### Setting the minimum direct gap of Sr2HfSnO6 (Fm-3m) by varying the pressure

At which pressure does the minimum direct gap of Sr2HfSnO6 (Fm-3m) reach 4.060 eV, within 0.020 eV? Calculations with PBE in the unnamed code answer this. Runs can only be done at 0, 2, 4 and 6 GPa. Nothing in between is available.

The search begins at 0 GPa, with a result of 3.782 eV. Run 1 was at an end of the available range. The value was too low. The search continues on the one remaining side. Setting 2 GPa gives 3.918 eV. Joining the last two results by a straight line gives about 4.1 GPa for the target. At 4 GPa, the nearest setting, the result is 4.048 eV. This lies within the tolerance, and the search ends.

The table lists all runs described above, in the order in which they were made.

| pressure (GPa) | minimum direct gap (eV) |
|---|---|
| 0 | 3.782 |
| 2 | 3.918 |
| 4 | 4.048 |